**Tuning the volume per atom of Ti2TaPd3Ge3 (Amm2) through the share of Ge replaced by Si**

I ask at which share of Ge replaced by Si the volume per atom of Ti2TaPd3Ge3 (Amm2) reaches 14.86 Å³, within 0.04 Å³, and answer this with r2SCAN calculations in VASP. I could only run calculations at 0, 33.3, 66.7 and 100 %, so the answer is restricted to these settings.

The initial run at 0 % gives a value of 15.63 Å³. My first result, obtained at one limit of the settings, exceeded the target. With only one direction left to explore, I ran 66.7 % next and obtained 15.09 Å³. A straight line through the last two runs reaches the target at about 95 %. The nearest available setting is 100 %, which gives 14.86 Å³. This matches the target of 14.86 Å³ within the tolerance, so I stopped the search after three runs.